**Locating a target formation energy within crystals of space group Pmmm that contain fluorine**

PBE calculations in GPAW are used to identify, among 9 crystals of space group Pmmm that contain fluorine, a crystal whose formation energy equals -2.5106 eV/atom within 0.0600 eV/atom. One candidate is calculated at a time. The mean atomic mass of each candidate, known beforehand, is listed below.

\begin{tabular}{lr}
\hline
candidate & mean atomic mass (u) \\
\hline
Hf2Pb2N3F3 & 87.04 \\
CsCdIF2 & 82.04 \\
Ti2Pb2N3F3 & 60.91 \\
SnPb3F10 & 66.45 \\
MoSnO4F2 & 39.58 \\
ZrMoO4F2 & 36.15 \\
Mg3HgF8 & 35.46 \\
Zr2Pb2N3F3 & 69.59 \\
Sr3HfF10 & 45.10 \\
\hline
\end{tabular}

Candidates are selected on the basis that, for crystals of space group Pmmm that contain fluorine, earlier results mostly link a higher mean atomic mass with a higher formation energy.

1. A value of -1.8229 eV/atom is obtained for MoSnO4F2, the first candidate.
2. A lower mean atomic mass is sought next because the value is too high, and Mg3HgF8, with a mean atomic mass of 35.46 u, gives -2.9290 eV/atom.
3. Linear estimation based on the last two results indicates a mean atomic mass of roughly 37.02 u. The candidate nearest to this, ZrMoO4F2 at 36.15 u, results in -2.5452 eV/atom.

With this value, the target of -2.5106 eV/atom is reached, and this crystal was taken as the answer after three runs.